Finding the biaxial strain in its plane that gives WMoSe2S2 (single layer) a chosen mean nearest-neighbour distance

Target: a mean nearest-neighbour distance of 2.4281 Å ± 0.0010 Å for WMoSe2S2 (single layer). Setting varied: biaxial strain in its plane. Method: Stillinger-Weber, run in LAMMPS 22 Jul 2025. The accessible settings are limited to 0, +0.75, +1.5 and +2.25 %.

At +1.5 % the first run gives 2.4482 Å.
So far the value is too high, and stretching a crystal usually moves its atoms apart. Hence the next run uses 0 %. Result: 2.4285 Å.
This meets the target: 0 % gives 2.4285 Å, after two runs.